**Searching crystals of space group P3m1 that contain phosphorus for a wanted effective hole mass**

Question for this entry: which of the 10 crystals of space group P3m1 that contain phosphorus reaches an effective hole mass of 0.148 mₑ (within 0.007 mₑ)? Each candidate gets its own mBJ calculation in VASP. Before these runs, the structures were relaxed with PBEsol.

Earlier calculations give the following band gaps for the candidates:

```
candidate,band gap (eV)
Ga3As2P,1.9
AlGaInP3,2.0
Al2AsP,2.4
B3SbAsP,0.9
Al3As2P,2.1
In3As2P,0.8
B8P7N,1.5
AlBP2,1.1
AlInP2,2.2
Al2GaSb2P,0.8
```

From what I have seen before for crystals of space group P3m1 that contain phosphorus, the band gap and the effective hole mass tend to rise together. I pick candidates on that basis.

For AlGaInP3, the first candidate, the result is 0.347 mₑ.

To bring the value down I chose In3As2P, whose band gap of 0.8 eV is smaller. Its result is 0.152 mₑ.

Good enough: this crystal meets the target, and it took two runs.